The question is at which biaxial strain in the (0001) plane the in-plane stress of NiRu (P3m1) reaches 8.107 GPa, within 0.900 GPa, and PBE calculations in VASP are used to find it. We can run the calculation at -1.6, -0.8, +0.8 and +1.6 % and at no other setting.

Starting at +0.8 %, the calculation yields 4.134 GPa.

The value so far is too low, and since more stretching needs more tensile stress, the next setting to try is +1.6 %, which gives 7.879 GPa.

That is within the tolerance of the target, so the search stops here.